The question here is at which biaxial strain in the (0001) plane the strain normal to the plane of Ga2TeSe (P3m1) reaches 0.8 %, within 0.1 %. I answered it with r2SCAN+D3(BJ) calculations in VASP. Keep in mind that we can run it at -1.6, -0.8, +0.8 and +1.6 %, and at no other setting.

The first run was at -0.8 %, with a result of 0.5 %. The value so far is too low. Since a crystal that is stretched in a plane usually gets thinner across it, the next setting belongs on the side that corrects this, so I tried -1.6 %, which gives 0.8 %. This result is close enough to 0.8 %, so no further runs are needed. The search took two runs in total.